The task was to find the biaxial strain in the (001) plane that brought the mean nearest-neighbour distance of Co2NiB (Pnma) to 2.0161 Å, within 0.0006 Å. Calculations were done with PBEsol in VASP 6.6.1. Only the settings 0, +0.75, +1.5 and +2.25 % were accessible to the calculations.

We started at 0 %, which gave 2.0127 Å.
The result so far was too low. It is known that stretching a crystal usually moves its atoms apart, so +0.75 % was chosen next and gave 2.0164 Å.
This met the target of 2.0161 Å within the tolerance after two runs in total.
Interpolating between runs, exactly 2.0161 Å would have been reached at about +0.689 %.